This section identifies which of 11 crystals of four elements has a volume per atom of 17.0 Å³, within 0.7 Å³. The volume per atom is calculated for one candidate at a time with SevenNet-l3i5 in SevenNet 0.13.0. For each candidate, the mean atomic mass is available in advance:

| candidate | structure | mean atomic mass (u) |
|---|---|---|
| Na2SnPbO4 | P-6m2 | 54 |
| Ba3Nb2PbO9 | P-3m1 | 63 |
| AlGaIn2N4 | Pm | 48 |
| LaAl2Cu3O6 | C2/m | 40 |
| ZrHfGe2O8 | P-1 | 45 |
| Cs2AgPBr6 | P4/mmm | 88 |
| SiGeSn2O8 | Pm | 39 |
| Mg4SiSnO8 | F-43m | 27 |
| GeSnTeSe | R3m | 99 |
| CaCdGeP2 | P6_3mc | 57 |
| Sr3Ti2SnO9 | P4/mmm | 41 |

Earlier results for crystals of four elements show that those with a higher mean atomic mass mostly have a larger volume per atom. This trend guides the choice of candidates.

1. For the first candidate, CaCdGeP2, the calculation gives 23.9 Å³.
2. A result above the target calls for a crystal with a lower mean atomic mass. The next candidate, SiGeSn2O8 (39 u), gives 10.7 Å³.
3. A linear estimate from the last two results puts the target near a mean atomic mass of 48 u. The nearest remaining candidate is AlGaIn2N4, at 48 u, which yields 13.5 Å³.
4. This is too low, so a crystal with a higher mean atomic mass is taken next: Na2SnPbO4, whose mean atomic mass is 54 u. It gives 16.4 Å³.

This crystal thus meets the target of 17.0 Å³ within the tolerance and ends the search after four runs.